Among 9 crystals of space group P-3m1, we looked for a crystal with a density of 8.85 g/cm³, within 0.30 g/cm³. Each candidate was calculated separately with PBE in VASP 6.6.1. For all candidates, the mean atomic mass was available in advance, as listed in the following table.

```
candidate  mean atomic mass (u)
Sc2Cu3                       56
Sc2GaBiO2                    67
Sc5Al                        42
AlIn3N2                      67
Hf2F3                        83
Tb4WO                       139
Al2BH                        16
Zn3S5                        45
Cu4Bi2S                     101
```

The choice of the next candidate followed earlier results for crystals of space group P-3m1, in which a higher mean atomic mass was mostly accompanied by a higher density.

1. We started with AlIn3N2, which gave 6.33 g/cm³.
2. Since the value was too low, the next candidate had a higher mean atomic mass. This was Cu4Bi2S, with a mean atomic mass of 101 u, and it gave 8.71 g/cm³.

This was the crystal in question, found after two runs.